It is asked which of 13 crystals of space group P3m1 has a minimum direct gap of 5.15 eV, within 0.10 eV. The minimum direct gap is calculated with HSEsol in VASP 6.6.1 for one candidate at a time. All calculations were performed on structures that had been relaxed with r2SCAN beforehand.

The candidates are listed below together with their mean atomic mass, which is already known.

```
candidate,mean atomic mass (u)
Al2GaB3N6,20.0
AlIn2As3,80.2
ZrHfSnO6,53.8
Al2AsP,40.0
MgZn5Te5S,85.1
ZrHfGeO6,48.7
Hg2Pb4SeS5,122.4
ScCuNF,35.4
GaIn2N3,56.9
ZrHfSiO6,43.8
Zn2BeSeS2,47.1
TiSiC2,25.0
Ga2In4As3P3,76.4
```

Among crystals of space group P3m1, earlier results indicate that the minimum direct gap is mostly smaller where the mean atomic mass is higher. The candidates are selected with this in mind. The calculation is first performed for MgZn5Te5S, yielding a minimum direct gap of 1.44 eV. Since the value falls short of the target, a candidate with a lower mean atomic mass is chosen, namely TiSiC2 (25.0 u). The calculation yields 2.19 eV. To raise the result, a crystal with a lower mean atomic mass is required, and Al2GaB3N6, with 20.0 u, is selected. It gives 5.15 eV. With this, the crystal that was sought has been found.